## Selecting from crystals that contain zinc by maximum zone-centre phonon frequency without LO shift

We are given 12 crystals that contain zinc. We look for one whose maximum zone-centre phonon frequency without LO shift equals 268.7 cm⁻¹ to within 10.0 cm⁻¹. Each candidate is calculated separately with PBEsol in ABINIT. We already know the bulk modulus for every candidate from earlier calculations. They are collected in the following table.

```
candidate   structure  bulk modulus (GPa)
MgZnSe2          R-3m                73.0
Zn2CdTeS2        P3m1                60.3
Zn2BeS3           R3m                83.3
Zn3CdSeS3        P3m1                69.1
Zn2HgTeS2        P3m1                62.4
Zn3CdSe2S2       P3m1                66.1
Zn3HgSe2S2       P3m1                66.8
MgZn2Se2S       I-4m2                62.5
Zn2HgTe3        I-4m2                47.3
Zn2HgSe2S       I-4m2                59.6
MgZnSe2          P3m1                54.6
CaZn3O4         P-43m               124.9
```

Among crystals that contain zinc, a higher bulk modulus mostly goes with a higher maximum zone-centre phonon frequency without LO shift. This is known from earlier results. It helps us choose the next candidate.

First we take CaZn3O4. Its maximum zone-centre phonon frequency without LO shift is 511.5 cm⁻¹. That value is too high. A lower bulk modulus should help, so we try MgZnSe2 (R-3m) (73.0 GPa). The result is 267.0 cm⁻¹. This lies within the tolerance. The search therefore stops at this crystal.